Search over biaxial strain in the (10-10) plane for a target volume per atom in Mg2AsI (P3m1)

This search aimed to find the biaxial strain in the (10-10) plane that brings the volume per atom of Mg2AsI (P3m1) to 26.67 Å³, within 0.05 Å³. All runs used PET-OMat-S in UPET. Calculations could be set up at -2.25, -1.5, -0.75 and 0 % and at no other settings.

The search began at 0 %. The result was 27.28 Å³. Because stretching a crystal usually gives it more volume and the last result was too high, the next setting followed directly: -0.75 %. Its run gave 26.98 Å³.

Following a straight line through the last two points, the target should be reached near -1.52 %. We used -1.5 %, the nearest available setting, and obtained 26.68 Å³. This was within the tolerance, so the search ended after three runs.